Locating a target density for Ti5Ge3 (P6_3/mcm) by scanning the biaxial strain in the (0001) plane

At which biaxial strain in the (0001) plane does Ti5Ge3 (P6_3/mcm) attain a density of 5.67 g/cm³, within 0.02 g/cm³? MACE-MPA-0 calculations in MACE 0.3.16 address this. Runs are available at -2, -1, 0, +1 and +2 % and at no intermediate values.

Initially, at -1 %, the value is 5.93 g/cm³. The value so far is too high. Since stretching a crystal usually lowers its density, the next run uses 0 % and gives 5.84 g/cm³. A straight line through the last two runs reaches the target near +1.9 %. The nearest available setting, +2 %, gives 5.67 g/cm³. This meets the target: at +2 %, the value is 5.67 g/cm³, after three runs.